The task is to find the strain along [11-20] under uniaxial stress at which the volume per atom of ScGaO3 (R3c) reaches 11.064 Å³, within 0.006 Å³. PBE calculations in VASP provide the answer. The available runs cover -1.6, -0.8, 0, +0.8 and +1.6 % and no settings in between.

The search begins at 0 %, which gives 11.021 Å³.

The current result is too low, and stretching a crystal usually gives it more volume. The search therefore tries +1.6 % next and obtains 11.082 Å³.

From the last two runs, a linear estimate gives about +1.13 %. The closest setting is +0.8 %, and it gives 11.051 Å³.

The search ends without a match. Settings +0.8 % and +1.6 % are neighbours and bracket the target of 11.064 Å³, yet both results fall outside the tolerance. Setting +0.8 % comes closest with 11.051 Å³. Linear interpolation between the two places the target at about +1.14 %.